Among 9 films with (100) faces, one is sought whose ionisation energy lies within 0.100 eV of 5.359 eV. Candidates are calculated one after the other, using revPBE in GPAW. Before these calculations, each structure had been relaxed with PBE. Earlier calculations give the band gap of each candidate. They are listed below.

| candidate | crystal structure | film | band gap (eV) |
|---|---|---|---|
| HfO2(100) | P4_2/nmc | 7.2 Å | 3.808 |
| Si4GeSn(100) | Imm2 | 8.1 Å, H-capped | 0.975 |
| MgSiN2(100) | Pna2_1 | 13.3 Å | 2.260 |
| Ga3As2P(100) | Imm2 | 4.0 Å | 1.815 |
| Al4GaAs2P3(100) | Imm2 | 7.9 Å | 1.385 |
| Al4Ga2Sb3As3(100) | – | 8 Å, Sb at the surface | 0.632 |
| ZrO2(100) | P4_2/nmc | 3.6 Å | 3.620 |
| GeO2(100) | Pbcn | 6.6 Å | 1.935 |
| TiO2(100) | Pbcn | 6.9 Å | 2.561 |

Among films with (100) faces, those with a larger band gap mostly have a higher ionisation energy. The search uses this as a guide. GeO2(100) is calculated first. It gives 8.272 eV. Too high. Si4GeSn(100) is chosen next for its smaller band gap of 0.975 eV. The result is 4.430 eV. Linear estimate from the last two results: band gap of about 1.207 eV. Nearest remaining candidate: Al4GaAs2P3(100), at 1.385 eV. Result: 5.463 eV. This search ends with no crystal found. It used three runs. The wanted band gap is expected between 0.975 eV and 1.385 eV, based on the results and the search rule. The candidates not yet computed all fall outside that range. The best result is 5.463 eV, obtained for Al4GaAs2P3(100).